A search was made for the pressure that brought the volume per atom of SrSnBr4 (P4/nmm) to 27.24 Å³, within 0.20 Å³, using calculations with r2SCAN+rVV10 in VASP. The calculations were restricted to 0, 1, 2, 3 and 4 GPa, and no other settings were available.

The first run, at 3 GPa, gave 28.08 Å³.

The current value was too high, and because pressure lowers the volume per atom, the search turned to the side this implied. At 4 GPa the result was 27.37 Å³. The value was within the tolerance, so the search concluded after two runs.